The aim is to find the strain along a shortest lattice vector under uniaxial stress at which the minimum direct gap of ZrHf2Se2S4 (single layer) reaches 0.92 eV, to within 0.01 eV. This is answered with PBE calculations in GPAW with local orbitals. Structural relaxation was carried out separately, with r2SCAN, before the present calculations were run. The available runs are restricted to 0, +0.8, +1.6 and +3.2 %.

A first calculation at +0.8 % returns 0.99 eV.

The value is too high. With only one point there is no indication of direction, so a second run follows at +1.6 %, giving 1.06 eV.

The last two points, joined by a straight line, meet the target at around 0.00 %. Taking the nearest available setting, 0 %, the result is 0.92 eV.

The result is within tolerance, which concludes the search.